Goal: find the share of Ni replaced by Co at which the maximum zone-centre vibration frequency of FeNi6Pt (Fm-3m) equals 314 cm⁻¹ to within 1 cm⁻¹. Method: EAM calculations in LAMMPS 22 Jul 2025. The available settings are 16.7, 50, 83.3 and 100 %. Values between them cannot be run.

Run 1 is at 100 % and gives 305 cm⁻¹.

The result of the first run, made at the edge of the range of settings, was below the target. This leaves settings on one side only. Of these, 50 % is run next, with the result 311 cm⁻¹.

A straight line through the last two runs reaches the target at about 25 %. The nearest available setting is 16.7 %, and it gives 314 cm⁻¹.

This lies within the tolerance around the target, and the search is complete after three runs.